At which thickness of a film with (100) faces does the mean nearest-neighbour distance of Ni3Sn2 (Pnma) come to 2.487 Å, within 0.001 Å? This is determined with PBEsol in the unnamed code. The accessible settings are limited to 3.5, 7.1, 10.6 and 14.1 Å.

We start at 7.1 Å, which gives 2.502 Å. The result is above the target. To find the direction, a second run is made at 14.1 Å, which gives 2.508 Å.

Reversing direction, the run at 3.5 Å gives 2.487 Å, as the last step had moved away from the target. This lies within tolerance, so the search stops after three runs.